Problem: at which pressure does the lattice parameter c of Ga4As3N (Cmmm) reach 3.3758 Å, within 0.0100 Å? I answer this with PBE calculations in VASP 6.6.1. I can only carry out calculations at 0, 4, 8 and 12 GPa and at no other setting.

At 0 GPa I obtain 3.6288 Å. With the value too high, I use the fact that pressure usually shortens the lattice parameters and pick 8 GPa next. This gives 3.4202 Å. The direction was right, the step too small, so I try 12 GPa further on, which gives 3.3783 Å. The result lies within the tolerance, and I end the search.